Among 14 films that contain cadmium, the one with a work function of 3.13 eV, within 0.06 eV, is sought. The work function is calculated with PBEsol in Quantum ESPRESSO for one candidate at a time. The mean nearest-neighbour distance of each candidate, known from earlier calculations, is listed below.

```
candidate          crystal structure                     film  mean nearest-neighbour distance (Å)
Cd3Fe2O5(001)                      –  12 Å, Fe at the surface                                2.176
Cd3Os4Si3(100)                  C2/m                    7.0 Å                                2.512
Li2Cd3Au5(11-20)                   –   8 Å, Li at the surface                                2.775
InCd(110)                     P4/nmm                    8.9 Å                                3.125
La2ZnCd(110)                       –  11 Å, Zn at the surface                                3.196
CdCoAs(100)                   P4/nmm                    4.0 Å                                2.408
CdNiHg2Pb2(11-20)               R-3m                    7.0 Å                                2.677
ScCd(110)                  CsCl type                   14.8 Å                                3.004
LaCd(110)                          –  11 Å, Cd at the surface                                3.269
CdAg3(100)                      Pnnm                    5.0 Å                                2.840
Nb3Cd2(001)                        –   8 Å, Cd at the surface                                2.861
Li3Cd(110)                     Fm-3m                    4.7 Å                                2.849
LiCdCu2(10-10)              P6_3/mmc                    3.7 Å                                2.458
LiCdO2(11-20)                   R-3m                    9.6 Å                                2.055
```

Among films that contain cadmium, earlier results show that the work function is mostly smaller where the mean nearest-neighbour distance is larger. The candidates are chosen with this in mind.

The calculation of CdCoAs(100) is carried out first and gives 4.52 eV. A larger mean nearest-neighbour distance is sought in the next candidate because the last result lies above the target. This leads to La2ZnCd(110), with 3.196 Å, which gives 3.14 eV. The target is thereby met within the tolerance, and this crystal is taken as the one looked for.